The task is to locate the biaxial strain in the (001) plane for which the density of TiVMo2Te8 (Pm) equals 7.817 g/cm³, with a tolerance of 0.010 g/cm³. All runs use PBE+D3(BJ) in VASP. Because the runs were restricted to -3.6, -2.4, -1.2 and 0 %, intermediate settings are not considered here.

The first run, at 0 %, gives 7.576 g/cm³. As the result is too low and stretching a crystal usually lowers its density, the search moves to −2.4 %. That run gives 7.789 g/cm³. Further along in the same direction, at −3.6 %, the calculation gives 7.817 g/cm³, as the previous step was too short. The result is close enough to the target value of 7.817 g/cm³, so the search ends after three runs.